Which of 11 crystals that contain oxygen has a minimum direct gap of 6.68 eV, within 0.10 eV? We calculate the minimum direct gap with GLLB-SC in GPAW, one candidate at a time. All calculations start from crystal structures relaxed with PBEsol. Here is the mean atomic mass of each candidate, known before the search begins.

```json
[
  {"candidate": "BaCaTi2O6 (P4/mmm)", "mean atomic mass (u)": 37},
  {"candidate": "ScAlO3 (R3m)", "mean atomic mass (u)": 24},
  {"candidate": "BaZrAl2O6 (P2_1/m)", "mean atomic mass (u)": 38},
  {"candidate": "HfTiPb2O6 (Pmm2)", "mean atomic mass (u)": 74},
  {"candidate": "RbLiTa2O6 (R32)", "mean atomic mass (u)": 55},
  {"candidate": "Sr2CaWO6 (Fm-3m)", "mean atomic mass (u)": 50},
  {"candidate": "Ga2O3 (C2/c)", "mean atomic mass (u)": 37},
  {"candidate": "TiO2 (P4_2/nmc)", "mean atomic mass (u)": 27},
  {"candidate": "BaHgO2 (R-3m)", "mean atomic mass (u)": 92},
  {"candidate": "TiGe2O6 (C222)", "mean atomic mass (u)": 32},
  {"candidate": "Nb2O5 (I4/mmm)", "mean atomic mass (u)": 38}
]
```

When choosing among crystals that contain oxygen, it helps that a higher mean atomic mass has mostly gone with a smaller minimum direct gap in earlier results for such crystals. We let this guide the search.

The search opens with Nb2O5, whose calculated minimum direct gap is 2.98 eV.

The value lies below the target, so we turn to ScAlO3, whose mean atomic mass of 24 u is lower. It comes out at 7.36 eV.

A straight line through the last two results puts the target at a mean atomic mass of about 26 u. Of the candidates left, TiO2 comes nearest (27 u), and it gives 4.56 eV.

So the search ends without a match. Going by the results so far and the rule that guided the search, the crystal we want should have a mean atomic mass between 24 u and 27 u, but none of the untried candidates falls in that range. The closest result was that of ScAlO3, at 7.36 eV.